The aim is to identify, among 13 crystals that contain sodium, one with a band gap of 4.1 eV (within 0.2 eV), calculating candidates one after another with HSE06 in VASP. The geometries used here come from an earlier relaxation with r2SCAN. Below, the candidates are listed together with their mean atomic mass, which is known beforehand.

```
candidate     structure  mean atomic mass (u)
NaBr          rock salt                 51.45
NaLi2P          Heusler                 16.96
NaZr2BiO6            R3                 51.04
NaLuRhSb          F-43m                105.66
NaAlTeS            Pmm2                 52.41
Na3Bi          P6_3/mmc                 69.49
Na2HgSnTe2S2       Fmm2                 85.58
NaCo2AgO4          C2/m                 39.09
NaTl2RhF6         Fm-3m                 64.86
NaBiO3              R-3                 55.99
Rb2NaInF6         Fm-3m                 42.27
Na6SbAsO8           P23                 28.91
Na3SbO4           P-43n                 31.84
```

The choice of candidates was guided by earlier results for crystals that contain sodium, in which those with a higher mean atomic mass mostly show a smaller band gap. Calculation starts with NaCo2AgO4, which gives 3.4 eV. Since the value is below the target, the next choice is Na3SbO4, whose mean atomic mass is lower at 31.84 u. The result is 4.1 eV. The search thus ends with this crystal, which meets the target within the tolerance.